# Which of the crystals that contain bromine has the wanted mean nearest-neighbour distance

Which of 11 crystals that contain bromine has a mean nearest-neighbour distance of 2.4878 Å, within 0.0300 Å? The mean nearest-neighbour distance is calculated for one candidate at a time, with PBEsol in the unnamed plane-wave code. The table lists the known mean atomic mass of each candidate:

| candidate | structure | mean atomic mass (u) |
|---|---|---|
| Pb5Br8Cl2 | P4/n | 116.41 |
| LuBr2 | fluorite | 111.59 |
| CaMnBiBr | Pmm2 | 95.97 |
| CsRbBrCl | P4mm | 83.43 |
| BaBr2 | P-62m | 99.05 |
| AgBr | wurtzite | 93.89 |
| CsPbBr3 | Pnma | 115.96 |
| Cs2InAgBr6 | Fm-3m | 96.79 |
| Cu5BrCl4 | I4/mmm | 53.94 |
| CuAgBr2 | P-4m2 | 82.81 |
| Cs2InAuBr6 | Fm-3m | 105.70 |

We can use a trend here. Earlier results for crystals that contain bromine show that the mean nearest-neighbour distance is mostly larger where the mean atomic mass is higher. This points to the next candidate. First up: CsRbBrCl, with a mean nearest-neighbour distance of 3.4817 Å. That is too high. So a crystal with a lower mean atomic mass comes next: Cu5BrCl4, whose mean atomic mass is 53.94 u. It gives 2.4475 Å. Too low. We move to a higher mean atomic mass and pick CuAgBr2 (82.81 u). The result is 2.4824 Å. That is close enough to 2.4878 Å. The search ends after three runs.